The question is which biaxial strain in the (0001) plane brings the volume per atom of ZnGeAsP (R3m) to 22.0 Å³, with a tolerance of 0.1 Å³. It is answered with PBE calculations in VASP. No runs can be made at settings other than -1, 0, +1 and +2 %.

Starting at +1 %, the result is 22.6 Å³.

The value so far is too high. Since stretching a crystal usually gives it more volume, the next setting is -1 %, which gives 21.9 Å³.

The result lies close enough to the target of 22.0 Å³, so no further run is needed.